Calculations with PBEsol in VASP were made one candidate at a time to find which of 11 crystals of the ReO3 type had a longitudinal speed of sound of 7.302 km/s, with a tolerance of 0.200 km/s. The table below lists the mean atomic mass of the candidates, which was known before the search began.

| candidate | mean atomic mass (u) |
|---|---|
| ReO3 | 58.55 |
| AlF3 | 20.99 |
| Au3N | 151.23 |
| WO3 | 57.96 |
| MoO3 | 35.99 |
| WS3 | 70.00 |
| TcO3 | 36.25 |
| InF3 | 42.95 |
| WSe3 | 105.19 |
| OsO3 | 59.56 |
| ScF3 | 25.49 |

In choosing among the candidates, use was made of earlier results for crystals of the ReO3 type: those with a higher mean atomic mass had mostly shown a lower longitudinal speed of sound.

1. The first candidate was ScF3, whose longitudinal speed of sound came out at 7.714 km/s.
2. Too high a value led to MoO3, whose mean atomic mass of 35.99 u was higher. The calculation gave 9.297 km/s.
3. Contrary to the rule of thumb, MoO3 gave a value further from the target. The mean atomic mass was thus not the only factor, and the search continued. Since the result was too high, the search moved to WS3, a crystal with a higher mean atomic mass of 70.00 u. Its value was 5.825 km/s.
4. A straight line through the last two results put the target at a mean atomic mass of about 55.53 u. Of the candidates left, WO3 came nearest, at 57.96 u, and it gave 7.771 km/s.
5. A linear estimate from the last two results placed the target near a mean atomic mass of 60.86 u. The closest remaining candidate was OsO3, with 59.56 u, which gave 7.425 km/s.

This result met the target of 7.302 km/s within the tolerance, so the crystal sought had been identified after five runs.